### Finding the pressure at which Sr2ZrSnO6 (P4/mmm) reaches a set density

Task: set the pressure so that the density of Sr2ZrSnO6 (P4/mmm) is 5.71 g/cm³, within 0.02 g/cm³. Method: PBE. Program: VASP. The choice of setting is limited to 0, 3, 6 and 9 GPa.

First run at 0 GPa. Result: 5.61 g/cm³. The value is too low. We know that pressure raises the density. So we move to 3 GPa. The result is 5.72 g/cm³.

The result is close enough to the target. No further run is needed. Exactly 5.71 g/cm³ lies at about 2.73 GPa, interpolated between the runs.